Search over biaxial strain in the (001) plane for the target mean nearest-neighbour distance of Al3GaIn4N8 (Cm)

This search looks for the biaxial strain in the (001) plane at which the mean nearest-neighbour distance of Al3GaIn4N8 (Cm) comes to 1.982 Å, within 0.001 Å, using PET-OMat-S in UPET 0.3.1. The available runs cover -0.5, 0, +0.5 and +1 % and no other settings.

The first run, at 0 %, gives 1.986 Å. Because stretching a crystal usually moves its atoms apart, a result that is too high points to -0.5 % as the next setting. That run gives 1.982 Å. This value falls within the tolerance, and the search concludes.